How the biaxial strain in the (0001) plane sets the Fermi velocity of Ni2AsP (P-6m2)

Here we want to know what biaxial strain in the (0001) plane brings the Fermi velocity of Ni2AsP (P-6m2) to 4.983 ×10⁵ m/s, within a tolerance of 0.030 ×10⁵ m/s. Each step is a calculation with PBEsol using Elk. You cannot pick any value you like here. Runs are possible at 0, +1, +2 and +3 %, and at no other settings.

The first calculation, at 0 %, gives 5.576 ×10⁵ m/s. Because we started at an extreme setting and the result was too high, there is only one direction left to go. Next comes +2 %, which gives 5.115 ×10⁵ m/s. Using a straight line through the two latest results, the estimate is about +2.6 %. The closest setting we can use is +3 %, and it yields 5.001 ×10⁵ m/s. Since this lies within the tolerance, no further runs are needed.